## Finding the right pressure for a target density in GaAl3N4 (P-43m)

My question here is simple: what pressure brings the density of GaAl3N4 (P-43m) to 4.191 g/cm³, give or take 0.020 g/cm³? To find out, I ran PBEsol calculations in VASP 6.6.1. I could only run the calculations at 0, 5, 10 and 20 GPa, so the answer has to come from those settings.

The first calculation, at 0 GPa, comes out at 4.011 g/cm³.

So far the value was too low. It is well established that pressure raises the density, so the next setting to try was 5 GPa, and it gave 4.108 g/cm³.

Drawing a straight line through the last two results, I expect the target near 9.3 GPa. I ran the closest available setting, 10 GPa, and got 4.199 g/cm³.

This is within the tolerance, so the search is over.